# Y2Sc3In2N7 (R3m): density against biaxial strain in the (0001) plane

Which biaxial strain in the (0001) plane brings the density of Y2Sc3In2N7 (R3m) to 5.975 g/cm³? We accept results within 0.009 g/cm³. Each run is done with UPET at the PET-OMat-S+D3(BJ) level. Only the settings -1, -0.5, 0, +0.5 and +1 % are available for runs.

Run 1 is at +0.5 % and gives 6.018 g/cm³. So far the result is too high. From physics, stretching a crystal usually lowers its density. The next setting is chosen on the side this points to. +1 % gives 5.975 g/cm³. The result falls within the tolerance. The search is done, with two runs in total.